The task is to find the pressure at which Ti2SiGe (Pmmm) has a volume per atom of 13.11 Å³, to within 0.08 Å³. The calculations use PBEsol in VASP. For this question, results exist at 0, 5, 10 and 20 GPa only.

We begin at 0 GPa, where the calculation gives 14.85 Å³. Because pressure lowers the volume per atom, a result that is too high tells us which side to search on. The next run uses 5 GPa and gives 14.33 Å³. A linear estimate from the last two results puts the target near 16.7 GPa. We run the closest available setting, 20 GPa, and obtain 13.15 Å³. The value of 13.15 Å³ at 20 GPa meets the target of 13.11 Å³, so the search is complete after three runs.